**Tuning the mean nearest-neighbour distance of Cd3Te2Se (I-4m2) by adjusting the biaxial strain in the (001) plane**

We want to find the biaxial strain in the (001) plane at which Cd3Te2Se (I-4m2) has a mean nearest-neighbour distance of 2.738 Å, allowing a tolerance of 0.001 Å. The calculations use PBEsol in VASP. The calculations are restricted to the following settings: -1.6, -0.8, 0, +0.8 and +1.6 %.

A first calculation at +1.6 % gives a value of 2.743 Å.

With the value too high, the choice of the next setting follows from the fact that stretching a crystal usually moves its atoms apart. Accordingly, +0.8 % is tried next, and it yields 2.738 Å.

This is within the tolerance of the target, so the search ends here.